# Finding a crystal among crystals that contain magnesium that has the wanted density

This entry follows a search through 14 crystals that contain magnesium for a density of 5.468 g/cm³, within 0.200 g/cm³. Each candidate is calculated in turn with PET-OMat-S, using UPET. The mean atomic mass is already known for every candidate and is listed below.

| candidate | structure | mean atomic mass (u) |
|---|---|---|
| Y2MgS4 | spinel | 47.2 |
| MgIrSb2 | R3m | 115.0 |
| MgTiGeO5 | Amm2 | 28.1 |
| MgHgTeSe | R3m | 107.9 |
| Mg2CrB6 | P6/mmm | 18.4 |
| MgCu3O4 | Pm | 34.9 |
| MgTaPt2 | P4/mmm | 148.9 |
| LaMgHg2 | Heusler | 141.1 |
| Mg3Hg2O5 | R-3m | 55.4 |
| Mg4Te2SeS | Cm | 57.9 |
| Mg4MoN4 | P-43m | 27.7 |
| Mg2ZnCdO4 | R-3m | 36.3 |
| Mg3Zn2CdSe6 | P3m1 | 65.8 |
| Ba2MgS3 | P-3m1 | 65.9 |

The choice is guided by earlier results for crystals that contain magnesium, where the density is mostly higher when the mean atomic mass is higher.

We start with MgTaPt2, which gives 15.286 g/cm³. That is too high, so next comes a crystal with a lower mean atomic mass: Mg2CrB6, at 18.4 u. It gives 3.411 g/cm³. The last two results, joined by a straight line, point to a mean atomic mass near 41.0 u. Of the remaining crystals, Mg2ZnCdO4 fits best (36.3 u). Its result is 5.600 g/cm³. So this is the crystal we were looking for.